The question here is at which strain along [1-100] under uniaxial stress the minimum direct gap of Mo2SeS3 (P3m1) reaches 1.270 eV, within 0.009 eV. We answer it with LDA calculations in CP2K 2026.2. You can choose from 0, +1.2, +2.4 and +3.6 %. Other settings cannot be run.

Our first setting is 0 %, which gives 1.385 eV. With the first run at the end of the range already too high, every remaining candidate lies on one side. The workflow picks +2.4 % and obtains 1.267 eV. The result falls within the tolerance, which completes the search. An interpolation between the calculated points puts exactly 1.270 eV at around +2.34 %.